# A wanted change in volume per atom among antimony-doped crystals

The question is which of 13 antimony-doped crystals comes within 0.100 % of a change in volume per atom of 2.744 %. Calculations with PBEsol in the unnamed code check one candidate at a time. Earlier calculations give the distance to the site's neighbours of each candidate:

```
candidate   crystal structure                      defect  mean distance to neighbours (Å)
In2AsP                 Pmn2_1  Sb-doped, cell of 32 atoms                             2.77
Sn2PbSe2S                P3m1  Sb-doped, cell of 24 atoms                             2.87
ZrTi3Si8                 Amm2  Sb-doped, cell of 36 atoms                             2.70
Si3Ge5Sn2                  C2  Sb-doped, cell of 30 atoms                             2.65
AgCSN                    C2/c  Sb-doped, cell of 32 atoms                             2.10
FeSi                CsCl type  Sb-doped, cell of 32 atoms                             2.45
Mg2InAgS4               I-42m  Sb-doped, cell of 40 atoms                             2.69
MgPb5Se4S2               C2/m  Sb-doped, cell of 48 atoms                             2.91
Zn5TeSe2S2               Imm2  Sb-doped, cell of 30 atoms                             2.54
Ba3SiO5                I4/mcm  Sb-doped, cell of 36 atoms                             1.96
SiGe2Pb                 P-4m2  Sb-doped, cell of 32 atoms                             2.71
Si2Ge                      Cm  Sb-doped, cell of 24 atoms                             2.58
SiGeSn2                  P3m1  Sb-doped, cell of 32 atoms                             2.83
```

Among antimony-doped crystals, earlier results show that a larger distance to the site's neighbours mostly goes with a smaller change in volume per atom. This guides the choice.

1. We start with Sb-doped MgPb5Se4S2. Its change in volume per atom comes out as −0.509 %.
2. The result falls short of the target. We move to a smaller distance to the site's neighbours and pick Sb-doped AgCSN (2.10 Å), which gives 2.682 %.

This crystal is the one the search looks for, and the search ends after two runs.